This example asks at which share of S replaced by Se the lattice parameter b of PtSnS4 (single layer) equals 6.3766 Å, to within 0.0100 Å. We answer it by calculations in GPAW with PBE. Calculations are available only at the following settings: 0, 37.5, 62.5, 75 and 100 %.

The search begins at 75 %, where the result is 6.4941 Å.
The value is too high. Since one run cannot tell us in which direction to move, we try a second setting, 37.5 %, and obtain 6.3796 Å.
The result lies within the tolerance, so no further runs are needed.